Search over biaxial strain in the (0001) plane for a set band gap in W2Te3Se (P3m1)

The target is a band gap of 0.74 eV for W2Te3Se (P3m1), with a tolerance of 0.03 eV. The setting varied is biaxial strain in the (0001) plane. Each run is an MS2 calculation in GPAW 26.7.0. The crystal structures had been relaxed with rVV10 before these calculations. Runs are available only at 0, +1.2, +2.4 and +3.6 %.

At +3.6 %, the first result is 0.23 eV. The first run sat at the edge of the available settings. It came out too low. Settings on only one side are left to try. The run with +1.2 % gives 0.56 eV.

The last two points, joined by a straight line, meet the target at about -0.1 %. The closest setting on offer is 0 %. There the value is 0.75 eV. The search ends here, after three runs. The result is within the tolerance.